**A target band gap among crystals with the wurtzite structure**

One candidate at a time, rSCAN runs in GPAW look for a crystal among 10 crystals with the wurtzite structure with a band gap of 2.36 eV, within 0.20 eV. All crystal structures had been relaxed with another method, PBE, before these runs. The mean atomic mass of each candidate is already known:

<table>
<tr><th>candidate</th><th>mean atomic mass (u)</th></tr>
<tr><td>SnC</td><td>65</td></tr>
<tr><td>BN</td><td>12</td></tr>
<tr><td>AlSb</td><td>74</td></tr>
<tr><td>WN</td><td>99</td></tr>
<tr><td>GaN</td><td>42</td></tr>
<tr><td>InN</td><td>64</td></tr>
<tr><td>AlN</td><td>20</td></tr>
<tr><td>SiC</td><td>20</td></tr>
<tr><td>AlP</td><td>29</td></tr>
<tr><td>MgTe</td><td>76</td></tr>
</table>

Among crystals with the wurtzite structure, those whose mean atomic mass is higher have mostly shown a smaller band gap in earlier results. The search uses this as a guide.

Starting with SnC, the calculated band gap is 1.05 eV. The result is too low. Next comes GaN, whose mean atomic mass is lower (42 u). It gives 2.27 eV. This crystal is the one the search was looking for.